This search concerns Cr4AlCuSe8 (F-43m): which strain along [110] under uniaxial stress brings its transverse strain to 0.6 %, within 0.1 %? Each run is a calculation with PET-OMat-S in UPET. Only the settings -2, -1, +1 and +2 % are available for runs.

At −1 %, the first calculation yields 0.3 %.

As a crystal that is stretched in one direction usually shrinks across it, and the present result is too low, the setting −2 % lies on the appropriate side. Its run gives 0.6 %.

This is within the tolerance, and the search ends here.